# Screening crystals that contain aluminium for a prescribed band gap

The aim is to find, among 13 crystals that contain aluminium, a crystal whose band gap is 0.338 eV within 0.070 eV. Each candidate is calculated in turn with revPBE in GPAW. The candidates and their known mean atomic masses are listed below.

```
candidate,mean atomic mass (u)
GaAl3As4 (P-43m),56.3
AlPt (WC type),111.0
AlCo (WC type),43.0
AlNi (R-3m),42.8
ScAlCu2O4 (P-3m1),32.9
Al2InAs3 (P3m1),65.6
Al2BN3 (I-4m2),17.8
AlRu2Mo (Heusler),81.3
Al2Ru (I4/mmm),51.7
TaAl2 (fluorite),78.3
AlGa3Sb2P2 (Amm2),67.7
Ga3AlAs4 (P3m1),67.0
Al2GaB3P3N3 (P31m),24.3
```

Among crystals that contain aluminium, a higher mean atomic mass mostly goes with a smaller band gap. This is known from earlier results. We use it to choose the next candidate. Candidate 1 is AlPt. Its band gap is 0.000 eV. The result is below the target. A lower mean atomic mass is chosen next: AlRu2Mo, with 81.3 u, which gives 0.000 eV. Since the value is too low, Ga3AlAs4 is taken next for its lower mean atomic mass of 67.0 u. The result is 0.358 eV. The result agrees with the target of 0.338 eV within the tolerance. This crystal is the one looked for.